This section determines the biaxial strain in the (110) plane at which CdO (zinc blende) attains an in-plane stress of 1.02 GPa, with a tolerance of 0.20 GPa. All runs use LDA in CP2K 2026.2. Calculations can be run only at the settings -2, -1, +1 and +2 %.

Starting at -2 %, we obtain -1.85 GPa. The current value is too low. Since more stretching needs more tensile stress, the setting should move accordingly. The next run uses +1 %. Its value is 1.11 GPa. The tolerance is satisfied. The search therefore ends. The exact target of 1.02 GPa would lie at roughly +0.91 %, by interpolation between the runs.